Candidates from 14 crystals of space group P3m1 are calculated one by one with r2SCAN+rVV10 in the unnamed plane-wave code until one has a maximum zone-centre phonon frequency without LO shift of 303 cm⁻¹ within 8 cm⁻¹.

Earlier calculations give the following values of volume per atom for the candidates.

| candidate | volume per atom (Å³) |
|---|---|
| TiSnSe2S2 | 22.8 |
| AlIn2As3 | 26.2 |
| Ge2TeSe2S | 23.3 |
| MgZnO2 | 11.7 |
| GaInSb2 | 31.5 |
| AlIn2Sb3 | 32.7 |
| ScInSiS | 24.4 |
| MgCdS2 | 23.8 |
| TiSnSeS3 | 22.0 |
| W4Te3Se3S2 | 21.7 |
| HgGeS | 25.0 |
| CdZnS2 | 22.1 |
| In4Se3S | 28.8 |
| Zn2TeSe | 25.3 |

Since earlier results for crystals of space group P3m1 show that a larger volume per atom mostly goes with a lower maximum zone-centre phonon frequency without LO shift, the choice follows this trend.

First, TiSnSeS3 is calculated, giving 370 cm⁻¹. Being too high, the result calls for a larger volume per atom. AlIn2As3, with 26.2 Å³, gives 361 cm⁻¹. Too high. The next candidate has a larger volume per atom: In4Se3S, at 28.8 Å³, gives 267 cm⁻¹. Based on the results so far and the search rule, the wanted crystal should have a volume per atom between 26.2 Å³ and 28.8 Å³, but none of the untried candidates falls in this range. The closest result was that of In4Se3S, 267 cm⁻¹.